Finding the right band gap among crystals with the half-Heusler structure

We looked among 11 crystals with the half-Heusler structure for one whose band gap came to 0.43 eV, within 0.04 eV, calculating one candidate after another with G0W0@PBE in VASP. Before these calculations, the crystal structures had been relaxed with r2SCAN.

The mean atomic mass was already known for every candidate, as the table below lists.

| candidate | mean atomic mass (u) |
|---|---|
| NbFeSb | 90.17 |
| RbAgSe | 90.77 |
| VFeBi | 105.26 |
| YNiSb | 89.79 |
| ZrTeO | 78.27 |
| YPtSb | 135.25 |
| TiCoSb | 76.19 |
| VIrSi | 90.42 |
| RbLiSe | 57.13 |
| TiPtGe | 105.19 |
| ZrSeO | 62.06 |

This rule held for crystals with the half-Heusler structure in earlier results: those with a higher mean atomic mass mostly had a smaller band gap. It shaped the order of the search. First came TiPtGe, and its band gap turned out to be 1.27 eV. Too high, and the search moved to a higher mean atomic mass, choosing YPtSb (135.25 u), which gave 0.45 eV. The match was close enough to 0.43 eV, and the search among the crystals ended with this one.